Using PBEsol in GPAW 26.7.0, we calculate the net spin moment per atom of 12 crystals of space group P4/mmm one at a time until one reaches 1.08 μB, within 0.04 μB.

The next table collects the density of states near the Fermi level for each candidate, as found in earlier calculations.

| candidate | DOS within 0.2 eV of the Fermi level (states/eV per atom) |
|---|---|
| Mn2ReSnC | 0.57 |
| La2AlNiO6 | 0.10 |
| Ni3Pt | 1.62 |
| Co2NiPt | 1.03 |
| LiTiCo6C2 | 0.64 |
| MnZn2 | 0.78 |
| MnCoNi6 | 1.17 |
| FePd6Sb | 0.68 |
| Sc2GaCo | 0.51 |
| HfRuSn2O6 | 0.39 |
| VCr5Co4 | 0.92 |
| MnFeCo2 | 0.54 |

Earlier results for crystals of space group P4/mmm show that those with a higher density of states near the Fermi level mostly have a larger net spin moment per atom. We use this to guide the choice.

We begin the search with HfRuSn2O6 and obtain 0.10 μB. That is too low, so we turn to a crystal with a higher density of states near the Fermi level: Co2NiPt, with 1.03 states/eV per atom. It gives 1.17 μB. A straight line through the last two results puts the target at a density of states near the Fermi level of about 0.98 states/eV per atom. Of the candidates left, VCr5Co4 comes nearest (0.92 states/eV per atom), and it gives 1.08 μB. With this crystal the search is complete after three runs, since it is the one we are looking for.